**On the share of In replaced by Ti at which In2O3 (R-3c) attains a set density**

Sought: the share of In replaced by Ti at which the density of In2O3 (R-3c) reaches 4.5 g/cm³, within 0.1 g/cm³. This is answered by calculations with MACE-MPA-0 in MACE. The available settings are limited to 0, 25, 50, 75 and 100 %.

The first run is made at 50 %. Result: 5.9 g/cm³. This is too high. With one run, the direction is not yet known, so a second run is made at 25 %, giving 6.4 g/cm³. The last step went the wrong way. On the other side, 75 % gives 5.2 g/cm³. Not far enough yet. Continuing in the same direction, the run at 100 % gives 4.5 g/cm³. This result lies within the tolerance, so no further runs are needed. Total: four runs.

All runs described above are listed below in the order in which they were made.

```
share replaced (%),density (g/cm³)
50,5.9
25,6.4
75,5.2
100,4.5
```